Search among crystals of space group F-43m for a target density

The aim was to find which of 11 crystals of space group F-43m had a density of 11.145 g/cm³, within 0.400 g/cm³. The density was calculated for one candidate at a time with PET-OMat-S in UPET.

For all candidates the mean atomic mass was known in advance:

| candidate | mean atomic mass (u) |
|---|---|
| Ge5SnN8 | 42 |
| LaYAl4 | 56 |
| NiCu2Sn | 76 |
| BaLiTiH6 | 22 |
| LuZrPt4 | 174 |
| ZnNiCuAu | 96 |
| BaNbPt4 | 168 |
| TaMnAlRu | 91 |
| ScHfGaAu | 123 |
| TiTaAlMo | 88 |
| AlGaFe4O8 | 32 |

Previous results for crystals of space group F-43m indicated that the density mostly rose with the mean atomic mass, those with a higher mean atomic mass having a higher density. The search followed this. TiTaAlMo came first and gave a density of 8.850 g/cm³. This was too low, so a crystal with a higher mean atomic mass came next: ScHfGaAu, whose mean atomic mass was 123 u. It gave 10.495 g/cm³. Being too low, the result pointed to a higher mean atomic mass. BaNbPt4 (168 u) was calculated next and gave 14.285 g/cm³. Search stopped after three runs. The results and the guiding rule placed the mean atomic mass of the wanted crystal between 123 u and 168 u. No candidate left untried had a mean atomic mass in that interval. Closest result: ScHfGaAu, with 10.495 g/cm³.